The search concerns which of 13 crystals that contain antimony has a minimum optical phonon frequency of 34.57 cm⁻¹ to within 1.00 cm⁻¹. Candidates are evaluated one by one using PBEsol+D3 in SIESTA.

Earlier calculations provide the volume per atom of every candidate, and these values are collected below.

```
candidate   structure  volume per atom (Å³)
GaIn2Sb3         Imm2                 32.42
Al2SbAs          P3m1                 25.98
GaSbTeSe2         R3m                 24.68
GaSb         wurtzite                 28.56
Sr2Sb2S3O2       C2/m                 20.86
GaIn2Sb3        I-4m2                 32.49
BiSbS3            R3m                 23.85
CuSbN2          I-42d                 13.25
In2SbAs         P-4m2                 31.26
BiSbTeSe2         R3m                 28.16
InSbTeSe2         R3m                 26.50
Al2SbP           P3m1                 24.55
AlGa3Sb2P2       Amm2                 24.20
```

Candidates are selected on the basis that, for crystals that contain antimony, earlier results mostly link a larger volume per atom with a lower minimum optical phonon frequency.

1. For Al2SbAs, chosen as the starting candidate, the minimum optical phonon frequency is found to be 52.95 cm⁻¹.
2. A larger volume per atom is sought next because the value is too high, and GaIn2Sb3 (I-4m2), with a volume per atom of 32.49 Å³, gives 35.00 cm⁻¹.

With this value, the target of 34.57 cm⁻¹ is reached, and this crystal was taken as the answer after two runs.